## A wanted volume per atom for Ti (P6/mmm) by adjusting the pressure

The aim is the pressure at which Ti (P6/mmm) has a volume per atom of 17.63 Å³, to within 0.06 Å³. Calculations use MEAM in LAMMPS 22 Jul 2025. The available settings are 0, 2, 4 and 8 GPa. No other setting can be run.

At 0 GPa, the first calculation gives 17.75 Å³. It is known that pressure lowers the volume per atom. Because the current value is too high, the next run used 4 GPa and obtained 17.13 Å³.

Since the target falls between the results at 0 GPa and 4 GPa, the next run is at 2 GPa, between them. It gives 17.43 Å³. Between the adjacent settings 0 GPa and 2 GPa the result crosses 17.63 Å³, but neither lands within the tolerance, so no available setting fits. The nearest result is 17.75 Å³, from 0 GPa. A straight line through both results meets the target at roughly 0.8 GPa.